## Picking a crystal from crystals of space group C222 that contain oxygen by its band gap

This page records a search among 9 crystals of space group C222 that contain oxygen for a band gap of 6.4 eV (tolerance 0.2 eV). Calculations were done one by one with PBEsol in GPAW. Earlier calculations already give the mean nearest-neighbour distance for all candidates. Here they are:

\begin{tabular}{lr}
\hline
candidate & mean nearest-neighbour distance (Å) \\
\hline
HfTa2VO8 & 2.001 \\
ZrHfTi2O8 & 1.981 \\
ZrHf2TiO8 & 2.007 \\
Zr2HfTiO8 & 2.005 \\
Ti3VO8 & 1.919 \\
SiC2O6 & 1.401 \\
ZrSi3O8 & 1.813 \\
HfSi2O6 & 1.665 \\
Zr2HfSiO8 & 1.916 \\
\hline
\end{tabular}

I chose the next candidate using a trend from earlier results for crystals of space group C222 that contain oxygen: where the mean nearest-neighbour distance is larger, the band gap is mostly smaller. For Zr2HfTiO8, the first one I calculated, the band gap is 3.0 eV. That is too low, so next is a crystal with a smaller mean nearest-neighbour distance: HfSi2O6, with 1.665 Å. It gives 4.9 eV. Too low. I moved to SiC2O6, whose mean nearest-neighbour distance is smaller at 1.401 Å, and got 6.5 eV. This crystal fits the target within the tolerance, and I stopped the search after three runs.